At which strain along [100] under uniaxial stress does the volume per atom of ZrNbSnPbO6 (Imm2) reach 14.182 Å³, to within 0.006 Å³? Calculations with r2SCAN in VASP answer this. Runs are possible only at -1.5, 0, +1.5 and +3 %.

The first run, at 0 %, gives 14.141 Å³. The value so far is too low. Since stretching a crystal usually gives it more volume, the next setting is +3 %, on the side this points to. It gives 14.222 Å³. On a linear estimate the target lies at about +1.5 %. The nearest setting that can be used is +1.5 %. It gives 14.185 Å³. This lies close enough to the target of 14.182 Å³, and the search stops after three runs.